Exercise: search 13 crystals that contain gold for a maximum atomic spin moment of 0.640 μB. The tolerance is 0.100 μB. We calculate one candidate at a time with LDA in SIESTA. The geometries used here come from an earlier relaxation with PBE. We already know the density of states near the Fermi level for every candidate from earlier calculations. They are collected in the following table.

| candidate | DOS within 0.2 eV of the Fermi level (states/eV per atom) |
|---|---|
| Ni2Au (C2/m) | 1.6 |
| Fe2Co2Au3 (I4mm) | 1.1 |
| Ni2AuIr (Pmmm) | 1.6 |
| MnNi2Au (Pmm2) | 1.0 |
| MnFe2Au (Pmm2) | 1.0 |
| FeAu3 (C2/m) | 0.8 |
| FeAuP (P-62m) | 0.9 |
| CoAgAu2 (Pmm2) | 1.1 |
| MnAlAu2 (Heusler) | 0.4 |
| Mn2Au (I4/mmm) | 0.8 |
| Co2Au (I4/mmm) | 0.9 |
| Ni2AgAu (C2/m) | 1.2 |
| MnCo2Au (Pmm2) | 0.9 |

Earlier results for crystals that contain gold show a trend. Those with a higher density of states near the Fermi level mostly have a smaller maximum atomic spin moment. We use this to guide the choice.

1. The first candidate is MnFe2Au. Its maximum atomic spin moment comes out as 3.409 μB.
2. The result exceeds the target. The next candidate should have a higher density of states near the Fermi level. We take Ni2Au, whose density of states near the Fermi level is 1.6 states/eV per atom, and obtain 0.638 μB.

That is close enough to 0.640 μB. This crystal is our answer.